At which pressure does the density of AgW (CsCl type) reach 15.16 g/cm³, within 0.04 g/cm³? We answer this with MACE-MPA-0 calculations in MACE. The setting can take the values 0, 3, 6, 9 and 12 GPa, and runs at intermediate settings are not possible.

A first run at 0 GPa yields 14.48 g/cm³. The value so far is too low. Since pressure raises the density, the next run moves to 6 GPa. It gives 14.95 g/cm³. A linear estimate from the last two runs puts the target near 8.7 GPa. We run at 9 GPa, the closest available setting, and obtain 15.16 g/cm³. The result is close enough to 15.16 g/cm³, and no further runs are needed.

The runs from this report are summarised below in the order they were made.

```
pressure (GPa)  density (g/cm³)
0                         14.48
6                         14.95
9                         15.16
```